The aim was to find the biaxial strain in the (001) plane for which Zn3Cd2TeSe4 (Imm2) has a minimum direct gap of 0.483 eV, to a tolerance of 0.006 eV. Calculations were carried out with PBE in VASP 6.6.1. Runs are available at -3, -1.5, 0, +1.5 and +3 % and at no other settings.

We began at -1.5 %, which yielded 0.427 eV. The result lies below the target. To establish the trend, a second point was calculated at 0 %, giving 0.466 eV.

Since the step did not go far enough, the next point was taken beyond it, at +1.5 %, giving 0.494 eV. Although the target of 0.483 eV is bracketed by the results for 0 % and +1.5 %, two neighbouring settings, neither lies within the tolerance, so the search stops without a match. The closest result is 0.494 eV, obtained with +1.5 %. Interpolating linearly, the target would be reached at roughly +0.9 %.